# Which of the crystals of space group P-3m1 has the wanted minimum direct gap

Among 10 crystals of space group P-3m1, we looked for one with a minimum direct gap of 2.379 eV, within 0.100 eV. The minimum direct gap was calculated with PBEsol0 in PySCF, candidate by candidate. Before these calculations, the structures were relaxed with PBEsol.

We already had the mean atomic mass of all candidates. Here it is.

```
candidate  mean atomic mass (u)
GaIn2N3                      57
Sc2GaN3                      34
Sc2AlN3                      26
CdPb2Se3                    127
Al2GaN3                      28
CaCd2As2                     83
CaZn2P2                      47
SiC2                         17
CaCd2P2                      65
Pb3SeS2                     127
```

Among crystals of space group P-3m1, a higher mean atomic mass had mostly gone with a smaller minimum direct gap in earlier results. We used this to choose.

The first candidate was CaCd2P2. Its minimum direct gap came out as 2.259 eV.

The value fell short, so we moved to a lower mean atomic mass. GaIn2N3, at 57 u, gave 2.168 eV.

This time the rule of thumb failed. GaIn2N3 was further from the target. So mean atomic mass was not all that counted, and we continued. Since the value is too low, I pick CaZn2P2, whose mean atomic mass is lower at 47 u. Result: 2.393 eV.

That result lay within the tolerance. This was the crystal looked for, found after three runs.